## Candidates with a given lattice parameter a from crystals of space group R3m that contain arsenic

This section looks for a crystal among 13 crystals of space group R3m that contain arsenic whose lattice parameter a is 4.1923 Å, within 0.0100 Å. Candidates are calculated one after another with PBEsol+D3 in SIESTA 5.4.2. For each candidate, the table gives the mean atomic mass, which is known beforehand.

| candidate | mean atomic mass (u) |
|---|---|
| AlTlAsP | 84.3 |
| GaAlAs2 | 61.6 |
| GaIn6As7 | 91.6 |
| AlInAsP | 61.9 |
| Al2Ga3As5 | 63.8 |
| In6BAs7 | 87.4 |
| Ga4SbAsP2 | 67.2 |
| Al3In2As3P2 | 59.7 |
| AlInAs2 | 72.9 |
| In5As2P3 | 81.7 |
| AlIn6As7 | 88.6 |
| In4SbAsP2 | 89.7 |
| AlGaIn2As4 | 78.3 |

For crystals of space group R3m that contain arsenic, earlier results suggest that the lattice parameter a is mostly larger where the mean atomic mass is higher. Candidates are chosen with this in mind. The first candidate is AlInAsP, and its lattice parameter a comes out as 4.0831 Å. With the result too low, AlInAs2 follows, having a higher mean atomic mass of 72.9 u. It gives 4.1560 Å. Drawing a straight line through the last two points, the target lies near a mean atomic mass of 78.4 u. The closest candidate left is AlGaIn2As4, at 78.3 u, with a result of 4.1513 Å. This does not fit the rule of thumb: the result for AlGaIn2As4 is further from the target, showing that mean atomic mass alone does not settle it. The search continues. With the result too low, AlTlAsP follows, having a higher mean atomic mass of 84.3 u. It gives 4.1285 Å. Contrary to the rule of thumb, AlTlAsP took the value further from the target. Clearly mean atomic mass does not decide everything, and the search continues. Since the value is below the target, a candidate with a higher mean atomic mass is chosen: In4SbAsP2, at 89.7 u. Its result is 4.2983 Å. A straight line through the last two results puts the target at a mean atomic mass of about 86.3 u. Of the remaining candidates, In6BAs7 comes nearest (87.4 u), and it gives 4.1892 Å. This crystal is the one that was looked for, found after six runs.